The question is which of 11 crystals that contain cadmium reaches an elastic constant C33 of 79.4 GPa within 6.0 GPa. Each candidate gets its own SevenNet-l3i5 calculation in SevenNet. I list the formation energy of each candidate here, as known from earlier calculations.

```
candidate,structure,formation energy (eV/atom)
Mg2ZnCdO4,P4/mmm,-1.8199
MgCd2Hg3Se6,P3m1,-0.5133
MgZnCdS3,P3m1,-0.9400
Mg2Cd2SeS3,P3m1,-0.9999
CdPbSe2,R3m,-0.5073
MgCdGeSnO6,R3,-1.7463
CdAuSn2,P-6m2,-0.0674
Mg3Cd3SeS5,P3m1,-0.9964
Y2CdSiO6,R-3,-2.6937
MgCd2Se2S,I-4m2,-0.8331
Sc2CdSnO6,P-6m2,-2.2121
```

In earlier results for crystals that contain cadmium, the formation energy and the elastic constant C33 mostly move in opposite directions, with a higher formation energy usually meaning a lower elastic constant C33. This guides my choice.

The first candidate is MgCd2Hg3Se6, and its elastic constant C33 comes out as 68.2 GPa.

That is too low, so I take a crystal with a lower formation energy: MgCd2Se2S, with -0.8331 eV/atom. It gives 60.0 GPa.

The result for MgCd2Se2S moved away from the target, against the rule of thumb, so the formation energy is not all that counts. I continue the search. To bring the value up I go to a lower formation energy: Mg2Cd2SeS3 at -0.9999 eV/atom gives 79.5 GPa.

This is the crystal I was looking for.